Goal of this workflow: a minimum direct gap of 4.47 eV (within 0.01 eV) for ScAl2GaN4 (Pm), reached by adjusting the biaxial strain in the (001) plane. Each run is an mBJ calculation in VASP. We started from structures that had been relaxed with PBE. Only the following settings are available for runs: -1.6, -0.8, 0, +0.8 and +1.6 %.

Running at 0 % first, we obtain 4.43 eV.

Since the result falls short and a single run shows no direction, we check +0.8 % as well. There the value is 4.39 eV.

From the last two runs, a linear estimate lands at about -0.80 %. The closest setting we have is -0.8 %. There the value is 4.47 eV.

That is close enough to 4.47 eV, and the search ends after three runs.